The aim is to find, among 14 crystals that contain aluminium, one whose band gap is 1.2 eV within 0.2 eV. Candidates are done one at a time, with HSE06 in VASP. The crystal structures used here were relaxed beforehand with PBEsol. The mean atomic mass of each candidate is listed below. These values are already known.

```
candidate	mean atomic mass (u)
Sc2AlN3 (Immm)	26.5
AlGa3Sb4 (Pm)	90.4
Al3Sb2As (P3m1)	66.6
Al4Ga2As5N (P3m1)	53.0
AlGa2InS6 (R3)	47.4
Sc4Al2GaInN8 (Cmmm)	33.1
AlInBi2 (P3m1)	139.9
ScAlN2 (Pmmn)	25.0
Al2O3 (Cmcm)	20.4
ScAl3O6 (R3)	22.2
GaAlAs2 (Cm)	61.6
Al4Sb2AsP (Pm)	57.2
Al3Ga4InSb8 (P1)	90.5
Al3In3Sb4As2 (Cm)	88.5
```

Among crystals that contain aluminium, those with a higher mean atomic mass mostly have a smaller band gap. Earlier results show this. The search uses it.

First comes Al3Ga4InSb8, with a band gap of 0.9 eV. This is below the target. A candidate with a lower mean atomic mass is needed, and AlGa3Sb4 (90.4 u) is chosen. It gives 0.9 eV. That is too low. The next candidate has a lower mean atomic mass. It is Al3In3Sb4As2, at 88.5 u, and it gives 0.7 eV. Against the rule of thumb, Al3In3Sb4As2 moved the result further from the target. The mean atomic mass alone does not settle it. The search continues. Because the result is too low, a candidate with a lower mean atomic mass followed, namely Al3Sb2As with 66.6 u. The calculated value is 1.2 eV. This is the crystal sought. The search took four runs.